## Locating a wanted maximum zone-centre phonon frequency without LO shift among crystals that contain fluorine

One candidate at a time, calculations with r2SCAN in the unnamed code determine the maximum zone-centre phonon frequency without LO shift until one of 10 crystals that contain fluorine gives 728.9 cm⁻¹ within 20.0 cm⁻¹. Earlier calculations give the mean nearest-neighbour distance of each candidate, as the following table lists.

| candidate | structure | mean nearest-neighbour distance (Å) |
|---|---|---|
| Cs2GeF6 | Fm-3m | 2.12 |
| PbClF | P4/nmm | 2.72 |
| Cs2SiF6 | Fm-3m | 2.03 |
| CaSiF6 | Fm-3m | 1.76 |
| K2TiF6 | P-3m1 | 2.08 |
| Cs3AlF6 | Fm-3m | 2.22 |
| RbF | rock salt | 2.82 |
| Cs2SnF6 | Fm-3m | 2.26 |
| PbF3 | Fm-3m | 2.12 |
| HgF2 | fluorite | 2.40 |

For crystals that contain fluorine, earlier results link a larger mean nearest-neighbour distance to a lower maximum zone-centre phonon frequency without LO shift in most cases. The choice of the next candidate follows this trend.

A calculation for Cs2SnF6, the first candidate, gives a maximum zone-centre phonon frequency without LO shift of 558.6 cm⁻¹. The value is too low, so K2TiF6, with a smaller mean nearest-neighbour distance of 2.08 Å, comes next and gives 604.9 cm⁻¹. The result falls short of the target. The search moves to a smaller mean nearest-neighbour distance and takes CaSiF6 (1.76 Å), which gives 717.4 cm⁻¹. This crystal meets the target of 728.9 cm⁻¹, so no further candidate follows.